Among 12 crystals of four elements, the task is to identify a crystal whose formation energy equals −2.0010 eV/atom within 0.0800 eV/atom. Each candidate in turn is calculated with PBEsol in the unnamed code. The mean nearest-neighbour distance of each candidate, known from earlier calculations, is listed in the table below.

```json
[
  {"candidate": "YV2AlO8 (I-4)", "mean nearest-neighbour distance (Å)": 1.80},
  {"candidate": "AlInSbAs (P3m1)", "mean nearest-neighbour distance (Å)": 2.56},
  {"candidate": "Sc3Al2InN6 (C2/m)", "mean nearest-neighbour distance (Å)": 2.11},
  {"candidate": "Ca3Ce3CdPb (R-3m)", "mean nearest-neighbour distance (Å)": 3.37},
  {"candidate": "Bi4TeSeO4 (Cmmm)", "mean nearest-neighbour distance (Å)": 2.53},
  {"candidate": "Al2In2Sb3As (Amm2)", "mean nearest-neighbour distance (Å)": 2.63},
  {"candidate": "AlGaIn2O6 (R3)", "mean nearest-neighbour distance (Å)": 1.98},
  {"candidate": "Ta2Si6Ge7C (P3m1)", "mean nearest-neighbour distance (Å)": 2.31},
  {"candidate": "Cd3Br3ClF2 (Fmm2)", "mean nearest-neighbour distance (Å)": 2.38},
  {"candidate": "CaCuAuSn2 (P-1)", "mean nearest-neighbour distance (Å)": 2.72},
  {"candidate": "TiNbCN (I4_1md)", "mean nearest-neighbour distance (Å)": 2.13},
  {"candidate": "ZrRuSi2Ge2 (C2)", "mean nearest-neighbour distance (Å)": 2.63}
]
```

Among crystals of four elements, earlier results show that those with a larger mean nearest-neighbour distance mostly also have a higher formation energy. This trend guided the choice of candidates.

The first candidate is Al2In2Sb3As, and its formation energy comes out as −0.1226 eV/atom.

The value exceeds the target, and the search therefore moves to a smaller mean nearest-neighbour distance. For YV2AlO8, with a mean nearest-neighbour distance of 1.80 Å, the result is −2.6962 eV/atom.

By a linear estimate from the last two runs, the target lies at a mean nearest-neighbour distance of about 2.02 Å. The calculation for the nearest remaining candidate, AlGaIn2O6 with 1.98 Å, gives −2.0081 eV/atom.

This value meets the target within the tolerance, so this crystal is the one being looked for.